Biaxial strain in the (001) plane as a control on the density of AlGaAg2Se4 (I-4)

Which biaxial strain in the (001) plane gives AlGaAg2Se4 (I-4) a density of 5.42 g/cm³, within 0.01 g/cm³, is the question here, and calculations with PBEsol in VASP settle it. Runs are available at -1.6, -0.8, 0, +0.8 and +1.6 % and at no other settings.

Starting at 0 %, we find 5.39 g/cm³. The search now has a value that is too low. Because stretching a crystal usually lowers its density, it turns to -1.6 %, and this run produces 5.44 g/cm³. The linear estimate from the last two runs points to about -0.96 %. We run the nearest available setting, -0.8 %, and obtain 5.42 g/cm³. The value now falls within the tolerance, which ends the search after three runs.